This search looks for the share of Ce replaced by Hf at which the electronic permittivity of CeO2 (fluorite) comes to 5.23, within 0.10. Each run uses PBE in VASP. Only the values 0, 25, 50, 75 and 100 % can be sampled in the calculations.

The starting point is 0 %. It gives 7.96.

Run one used the outermost setting, and the value came out too high. The remaining settings are all on one side. The search moved to 50 %. This run gave 6.70.

The direction was right, but the step was too small. A run further on, at 75 %, gives 5.96.

The last two runs, joined by a straight line, point to about 100 %. At 100 %, the nearest available setting, the result is 5.26.

This result lies close enough to the target of 5.23. The search stops after four runs.